To find the isotropic strain that brings the shortest interatomic distance of Al (fcc) to 2.763 Å, within a tolerance of 0.008 Å, a sequence of PBEsol calculations was run with the unnamed code. It should be kept in mind that the available settings are limited to -2.85, 0, +1.66 and +2.58 %.

A calculation at +1.66 % provides the starting value of 2.886 Å. The result so far was too high, and since stretching the lattice lengthens the bonds, the next run used 0 %, which gave 2.838 Å. A linear estimate based on the two latest runs gives roughly -2.59 %, and the calculation at the closest available setting, -2.85 %, returns 2.758 Å. This lies within the tolerance, and the search ended there.